**Tuning the maximum zone-centre phonon frequency without LO shift of AlP (NiAs type) by biaxial strain in the (0001) plane**

This run series determines the biaxial strain in the (0001) plane at which the maximum zone-centre phonon frequency without LO shift of AlP (NiAs type) reaches 437.8 cm⁻¹, within 0.9 cm⁻¹. Each run is a PBEsol calculation in VASP 6.6.1. The available settings are limited to -0.5, 0, +0.5 and +1 %.

The first run is at 0 %. It gives 431.4 cm⁻¹. The result lies below the target. The direction of change is not yet known. The next run, at +1 %, gives 442.1 cm⁻¹. The linear estimate through the two latest points is +0.60 %. Rounded to an available setting, this is +0.5 %. The calculation there gives 437.2 cm⁻¹. The result matches the target of 437.8 cm⁻¹ within the tolerance. No further runs are needed.